The target here is an in-plane stress of 1.816 GPa for ZnS (wurtzite), accepted within 0.400 GPa. Runs at different values of the biaxial strain in the (0001) plane are calculated with MACE-MPA-0 in MACE 0.3.16 until one meets it. No run can be made at settings other than -2.4, -1.2, +1.2 and +2.4 %.

A first run is made at +2.4 %. It gives 3.170 GPa. So far the value is too high. It is known that more stretching needs more tensile stress, and this points to -1.2 % as the next setting. The run there returns -1.840 GPa.

From the last two runs, a linear estimate puts the target at about +1.4 %. The run is made at +1.2 %, the nearest available setting, and gives 1.670 GPa. With this result inside the tolerance, the workflow stops, having used three runs in total.